# Searching crystals that contain sulfur for a target mean nearest-neighbour distance

Here the question is which of 10 crystals that contain sulfur gives a mean nearest-neighbour distance of 2.39 Å. A deviation of 0.02 Å is allowed. The mean nearest-neighbour distance is calculated candidate by candidate, using PBEsol in SIESTA.

No calculation is needed for the mean atomic mass. It is known for every candidate, as listed.

| candidate | mean atomic mass (u) |
|---|---|
| Pb8Te3Se3S2 (Pm) | 146.3 |
| PtSn3Se2S6 (C2) | 75.1 |
| NbSbS4 (I-4) | 57.2 |
| MgCdHg2S4 (Pmm2) | 83.3 |
| MnS2 (Fd-3m) | 39.7 |
| Cd2SeS (R-3m) | 84.0 |
| Zn2SeS (P-4m2) | 60.4 |
| ScTaS2 (P-6m2) | 72.5 |
| InTlS2 (R-3m) | 95.8 |
| Mg3Sn2S2 (R-3m) | 53.5 |

Earlier results for crystals that contain sulfur show a trend. Those with a higher mean atomic mass mostly have a larger mean nearest-neighbour distance. This guides the choice.

The first candidate is ScTaS2. Its mean nearest-neighbour distance comes out at 2.48 Å. The result is above the target. A crystal with a lower mean atomic mass is needed. Zn2SeS has a mean atomic mass of 60.4 u, and it gives 2.38 Å. That is close enough to 2.39 Å. So this crystal is the answer. It took two runs.